## Target effective hole mass within crystals of four elements

The task is to find, among 10 crystals of four elements, one whose effective hole mass is 0.531 mₑ within 0.080 mₑ. Calculations use r2SCAN in GPAW 26.7.0, one crystal at a time. All crystal structures had first been relaxed with PBEsol.

The band gap of each candidate, known from earlier calculations:

```json
[
  {"candidate": "Na2NbBiO6 (R3)", "band gap (eV)": 1.63},
  {"candidate": "MgCd3Te2Se2 (Pm)", "band gap (eV)": 1.00},
  {"candidate": "BaCaTi2O6 (P4mm)", "band gap (eV)": 2.23},
  {"candidate": "MgZnCd2O4 (P3m1)", "band gap (eV)": 0.48},
  {"candidate": "MgZnGe2O6 (R3)", "band gap (eV)": 3.66},
  {"candidate": "Al3InSb3As (R3m)", "band gap (eV)": 0.89},
  {"candidate": "GaCd2AgTe4 (I-42m)", "band gap (eV)": 0.97},
  {"candidate": "BeCd3Se2S2 (P3m1)", "band gap (eV)": 1.42},
  {"candidate": "ZnGeSeC (I2_12_12_1)", "band gap (eV)": 0.31},
  {"candidate": "Mg3Zn2CdSe6 (P3m1)", "band gap (eV)": 1.88}
]
```

Guide for crystals of four elements, from earlier results: a larger band gap mostly comes with a larger effective hole mass.

Calculated first, GaCd2AgTe4 has an effective hole mass of 0.220 mₑ. Too low. Next comes MgCd3Te2Se2, with a larger band gap of 1.00 eV, giving 0.341 mₑ. Below the target. A larger band gap is tried with BeCd3Se2S2 (1.42 eV), which gives 0.422 mₑ. A linear estimate gives a band gap of about 1.99 eV. The closest remaining candidate is Mg3Zn2CdSe6, at 1.88 eV, with 0.508 mₑ. This is the crystal that was sought, and the search ends.